# What biaxial strain in the (0001) plane brings the volume per atom of SiGe3Sn2 (P3m1) to a target value

At what biaxial strain in the (0001) plane does SiGe3Sn2 (P3m1) get a volume per atom of 26.69 Å³, within 0.06 Å³? Calculations with PET-MAD-S 1.6 in UPET 0.3.1 answer that. As for the grid, it covers -1, 0, +1 and +2 % and nothing in between, since no other settings could be run.

I began at 0 % and got 26.33 Å³. Here the physics helps: stretching a crystal usually gives it more volume. With the current value too low, the search moves to +1 %, giving 26.72 Å³. That is within tolerance of the target, so the search stops here. By interpolation between the runs, the setting for exactly 26.69 Å³ is near +0.92 %.